The biaxial strain in the (001) plane at which HfSn3O8 (P2/m) attains a prescribed mean nearest-neighbour distance

The aim is to find the biaxial strain in the (001) plane at which the mean nearest-neighbour distance of HfSn3O8 (P2/m) reaches 2.0995 Å within 0.0009 Å. Each run uses PBE in CP2K. Only the settings -1.2, 0, +1.2 and +2.4 % are available for calculation.

A first calculation at 0 % gives 2.0928 Å.
The last result was too low. The relevant physical fact is that stretching a crystal usually moves its atoms apart. Accordingly, +2.4 % was chosen next. This run gave 2.1022 Å.
From a straight line through the last two results, the target lies at about +1.7 %. The next run is at +1.2 % and gives 2.1000 Å.
The target is met within the tolerance. The search ends with this run.